Which of 9 crystals that contain zinc has a formation energy of −1.7230 eV/atom, within 0.0600 eV/atom? We calculate the formation energy for one candidate at a time with MACE-MPA-0 in MACE 0.3.16.

The mean nearest-neighbour distance of every candidate is already known from earlier calculations. The table below collects these values.

```
candidate   structure  mean nearest-neighbour distance (Å)
MgZn4SeS4         R3m                                2.391
ZnCdHgTe3        P3m1                                2.784
ZnSnO3           C2/m                                2.000
La2ZrZnO6       Fm-3m                                2.200
Mn3ZnN          Pm-3m                                2.066
CaZn3O4           R3m                                2.031
Hf4ZnPbC2       P-6m2                                2.464
Mg3Zn4CdS8         Pm                                2.394
Cu2ZnSnSe4        I-4                                2.466
```

Earlier work on crystals that contain zinc suggests a helpful rule for them: where the mean nearest-neighbour distance is larger, the formation energy is mostly higher as well. This guides the choice.

Our first calculation, for Mn3ZnN, yields −0.2868 eV/atom.

Too high, so a smaller mean nearest-neighbour distance is called for. The next choice is ZnSnO3, at 2.000 Å, and it yields −1.6997 eV/atom.

This crystal fits the target of −1.7230 eV/atom, which ends the search.